Calculations at the PBE+D3(BJ) level in GPAW are used here to find at which pressure the density of AlB5P6 (Amm2) equals 2.452 g/cm³, within 0.020 g/cm³. We can run the calculations at 0, 1.5, 3 and 6 GPa, and at no other settings.

The search begins at 0 GPa, which gives 2.267 g/cm³.

So far the result is too low. It is known that pressure raises the density. Following this, the search moves to 1.5 GPa and obtains 2.372 g/cm³.

Next, 3 GPa is chosen as the setting nearest to 2.6 GPa, where a straight line through the last two runs meets the target. It gives 2.455 g/cm³.

Here the result falls within the tolerance around the target 2.452 g/cm³, and the search ends.